This memo reports a search for the biaxial strain in the (11-20) plane at which GaAlN2 (P3m1) has a band gap of 3.49 eV, to within 0.01 eV. All runs use r2SCAN in the unnamed code. Only the following settings can be checked: -3, -2, -1 and 0 %.

A first calculation at -3 % returns 3.58 eV. Too high at the extreme setting means every candidate left lies on one side of it. The next run uses -1 % and returns 3.47 eV. The runs at -3 % and -1 % fall on either side of the target. At -2 %, in between, the value is 3.53 eV. Between -2 % and -1 %, which are adjacent settings, the results straddle the target of 3.49 eV. Neither falls within tolerance, so the search stops with no setting found. -1 % comes closest with 3.47 eV, and a straight line between the two results gives roughly -1.3 %.

The table below gives every run from this memo, in order of execution.

```
strain (%)  band gap (eV)
-3                   3.58
-1                   3.47
-2                   3.53
```